Searching crystals that contain tellurium for a chosen density of states near the Fermi level

Which of 12 crystals that contain tellurium has a density of states near the Fermi level of 0.612 states/eV per atom, within 0.020 states/eV per atom? The density of states near the Fermi level is calculated with LDA in GPAW with local orbitals, one candidate at a time. The crystal structures were relaxed beforehand with rev-vdW-DF2. The table below gives the mean atomic mass of each candidate, known in advance.

<table>
<tr><th>candidate</th><th>mean atomic mass (u)</th></tr>
<tr><td>TiTeS (P3m1)</td><td>69.18</td></tr>
<tr><td>NbMoTe4 (P-6m2)</td><td>116.54</td></tr>
<tr><td>MoSnTe4 (P-3m1)</td><td>120.84</td></tr>
<tr><td>PtSnTe4 (P2/m)</td><td>137.36</td></tr>
<tr><td>MoSn2Te6 (C2/m)</td><td>122.11</td></tr>
<tr><td>MoSnTe3Se (P3m1)</td><td>112.74</td></tr>
<tr><td>ReTe2 (CdI2 type)</td><td>147.14</td></tr>
<tr><td>TiPtTe4 (P2/m)</td><td>125.56</td></tr>
<tr><td>ReWTe4 (P-6m2)</td><td>146.74</td></tr>
<tr><td>GaInGe2Te5 (P3m1)</td><td>107.53</td></tr>
<tr><td>Au2Ge2Te5 (P-3m1)</td><td>130.80</td></tr>
<tr><td>BeGeTeSe (P-6m2)</td><td>72.05</td></tr>
</table>

In crystals that contain tellurium, as earlier results show, the density of states near the Fermi level mostly rises with the mean atomic mass: a higher mean atomic mass goes with a higher density of states near the Fermi level. This guides the search.

1. The first candidate is GaInGe2Te5. Its density of states near the Fermi level comes out as 0.328 states/eV per atom.
2. Too low. The search moves to a higher mean atomic mass and takes ReTe2 (147.14 u). Its result is 0.877 states/eV per atom.
3. Joining the last two results by a straight line suggests a mean atomic mass of about 128.02 u. TiPtTe4, at 125.56 u, is the nearest remaining candidate and gives 0.598 states/eV per atom.

This is the crystal the search was aiming for.